# Screening crystals of four elements for a target minimum direct gap

The target is a minimum direct gap of 0.9 eV, within 0.2 eV. There are 15 crystals of four elements to choose from. Each is calculated in turn with r2SCAN+rVV10 in VASP. The crystal structures were relaxed beforehand with another method, PBE. For each candidate, the known mean atomic mass is shown in the table.

```
candidate           mean atomic mass (u)
Li2TaSbO6 (P4/m)                    41.3
Sc4CdAs4S (R3m)                     62.4
La2TiSnO6 (R-3)                     54.0
BaSrZr2O6 (P4/mmm)                  50.3
YTi2TaO8 (I-4m2)                    41.1
ZrHfSiO6 (P3m1)                     43.8
AlIn3Sb3As (R3m)                   101.5
Sc2SiGeO7 (Cm)                      27.5
KNa2SbI6 (P4/m)                     96.8
KNa2SbBr6 (P4/m)                    68.6
LaYAl2O6 (P4/mmm)                   37.8
AlGa2Sb2As (Imm2)                   80.8
KV2SbO8 (R-3)                       32.6
LaYTa2O8 (C2)                       59.8
Li2TaNbO6 (R-3)                     38.4
```

Among crystals of four elements, a higher mean atomic mass mostly goes with a smaller minimum direct gap. This follows from earlier results and guides the search. The search begins with La2TiSnO6. Its minimum direct gap is 1.5 eV. Since the value is too high, we move to a higher mean atomic mass. The candidate is Sc4CdAs4S (62.4 u), which gives 1.7 eV. Sc4CdAs4S does not follow the rule of thumb. Its result lies further from the target, which shows that the mean atomic mass is not all that counts. The search continues. Since the value is too high, we move to a higher mean atomic mass. The candidate is AlGa2Sb2As (80.8 u), which gives 0.4 eV. A linear estimate from the last two results gives a mean atomic mass of about 73.7 u. The closest remaining candidate is KNa2SbBr6, at 68.6 u. It gives 1.0 eV. This crystal is the one we looked for. The search ends here.